**Which biaxial strain in the (0001) plane gives GaAlN2 (R3m) the longitudinal speed of sound we want?**

At which biaxial strain in the (0001) plane does the longitudinal speed of sound of GaAlN2 (R3m) reach 8.434 km/s, to within 0.020 km/s? Calculations with PBEsol in Quantum ESPRESSO 7.5 can answer that. The search is confined to -1.6, -0.8, 0, +0.8 and +1.6 %, as these are the only settings at which runs can be made.

The search opens at 0 %, with a result of 8.523 km/s.

With the value too high and no direction yet known, the next calculation goes to +1.6 %. It returns 8.352 km/s.

Drawing a straight line through the last two results points to roughly +0.83 %. The closest setting on offer, +0.8 %, yields 8.440 km/s.

That is within the tolerance, so the search ends after three runs.